The mean nearest-neighbour distance of crystals that contain carbon and the search for a target value

Among 13 crystals that contain carbon, one with a mean nearest-neighbour distance of 2.11 Å (tolerance 0.01 Å) is sought. Each candidate is calculated in turn with PBEsol in GPAW 26.7.0. Known mean atomic mass of each candidate:

```
candidate	structure	mean atomic mass (u)
V2GeC	R3m	46.63
TiC	P3m1	29.94
WMoSiC	P3m1	79.97
Nb2CS	P6_3/mmc	57.47
TiTaNbC3	Imm2	59.63
Si5GeC6	P31m	23.76
Ta5C6	P6_3/mcm	88.80
GeSnC	P3m1	67.78
Nb3V2CN4	Immm	44.86
Ca2Y2P2C	P-6m2	47.42
Si6Ge5C	P31m	45.31
Al2CS	P3m1	24.51
WMoSi2C4	P3m1	48.00
```

Among crystals that contain carbon, a higher mean atomic mass has mostly gone with a larger mean nearest-neighbour distance in earlier results, and the choice follows this. The first run, for V2GeC, gives 2.17 Å. Above the target, so a lower mean atomic mass is needed: Nb3V2CN4, at 44.86 u, gives 2.11 Å. This is the crystal sought. The search took two runs.